This section searches 11 crystals of space group P3m1 for a maximum zone-centre phonon frequency without LO shift of 643.9 cm⁻¹ within 20.0 cm⁻¹. Each candidate is calculated in turn with SevenNet-l3i5 in SevenNet 0.13.0. The following table shows the mean nearest-neighbour distance of each candidate, taken from earlier calculations.

| candidate | mean nearest-neighbour distance (Å) |
|---|---|
| Mn2Cd2Te3Se | 2.880 |
| Nb5MoC3N3 | 2.205 |
| ZrMoCN | 2.248 |
| SrZnAlSi2 | 2.653 |
| ZrSiC2 | 1.997 |
| NbWC | 2.141 |
| HfTa3C2N2 | 2.255 |
| TaVWC3 | 2.135 |
| CaZnCd2O4 | 2.145 |
| NbVSi3C5 | 1.928 |
| Zr3Si5C8 | 1.950 |

The choice follows a trend from earlier results for crystals of space group P3m1: where the mean nearest-neighbour distance is larger, the maximum zone-centre phonon frequency without LO shift is mostly lower. For the first candidate, HfTa3C2N2, the calculation yields 484.0 cm⁻¹. Since the result is too low, the next candidate has a smaller mean nearest-neighbour distance. We choose TaVWC3 (2.135 Å) and obtain 670.4 cm⁻¹. The last two results, joined by a straight line, point to a mean nearest-neighbour distance of about 2.152 Å. Among the candidates left, CaZnCd2O4 with 2.145 Å is nearest, and its result is 501.3 cm⁻¹. To bring the result up, we take a crystal with a smaller mean nearest-neighbour distance, namely NbWC at 2.141 Å. Its result is 523.3 cm⁻¹. After four runs, the search ends without a match. The results so far and the rule that guides the search place the wanted crystal at a mean nearest-neighbour distance between 2.135 Å and 2.141 Å, yet none of the untried candidates falls in this range. The closest result is that of TaVWC3, at 670.4 cm⁻¹.